The task is to find the share of Zn replaced by Hg at which ZnS (wurtzite) has an effective hole mass of 0.444 mₑ, give or take 0.020 mₑ. We use r2SCAN in VASP and try one setting after another. Only 0, 25, 50 and 75 % are available as settings for the runs, and any answer must be chosen from among them.

At 25 %, the starting point of the search, the result is 0.413 mₑ.

The value is below the target. Since one run does not show the direction, we try 0 % next and get 0.497 mₑ. The search stops at this point because the target 0.444 mₑ falls between the results of the neighbouring settings 0 % and 25 %, and both lie outside the tolerance. The closer one is 25 %, giving 0.413 mₑ. Interpolating along a straight line between the two results places the target at about 16 %.